### Finding a wanted bulk modulus among crystals of space group Pm

Among 15 crystals of space group Pm, I look for one with a bulk modulus of 13.18 GPa, allowing 1.00 GPa either way. Each candidate is calculated separately with PET-MAD-S 1.6+D3(BJ) in UPET.

From earlier calculations I already know the mean nearest-neighbour distance of each candidate:

| candidate | mean nearest-neighbour distance (Å) |
|---|---|
| Mg2CdHgI8 | 2.757 |
| Mg2Cd2TeSeS2 | 2.527 |
| ZrHf3Se2S6 | 2.563 |
| La2Br5Cl | 3.049 |
| W2Mo2Te5S3 | 2.532 |
| Y3AlGa3InN8 | 2.005 |
| BiSb3Te4Se2 | 2.959 |
| Bi4S4BrCl3 | 2.715 |
| Sb8Te3Se2S7 | 2.583 |
| Mo4Te2Se3S3 | 2.487 |
| Bi4S4Br3Cl | 2.734 |
| Hf4TeSe6S | 2.647 |
| GaIn3Se4 | 2.570 |
| Sb4SeS3I4 | 2.716 |
| NbReMo2S8 | 2.401 |

Within crystals of space group Pm, the earlier data show that a larger mean nearest-neighbour distance usually means a lower bulk modulus. This guides which crystal I look at next.

I begin the search with Sb4SeS3I4 and obtain a bulk modulus of 21.07 GPa. The result lies above the target. Next I take Mg2CdHgI8, with a larger mean nearest-neighbour distance of 2.757 Å, and obtain 12.61 GPa. So this is the crystal the search was after, and I stop here.